## The pressure required for a prescribed minimum direct gap in Se2C (Pa-3)

At which pressure does Se2C (Pa-3) attain a minimum direct gap of 2.39 eV within 0.02 eV? I address this question with LDA in GPAW. Before these calculations, I relaxed the crystal structures with a different method, r2SCAN+rVV10. Only the settings 0, 0.5, 1, 1.5 and 2 GPa could be computed, so the answer has to be chosen from among them.

I begin at 0 GPa, where I find 2.50 eV. I began at an extreme of the setting range and obtained a value above the target. That left settings on one side only, and I continued with 1 GPa, which yielded 2.31 eV. From a linear estimate based on the last two runs, I expect the target near 0.58 GPa. I run the closest available setting, 0.5 GPa, and obtain 2.39 eV. The result agrees with 2.39 eV within the tolerance, which concluded the search. In total I made three runs.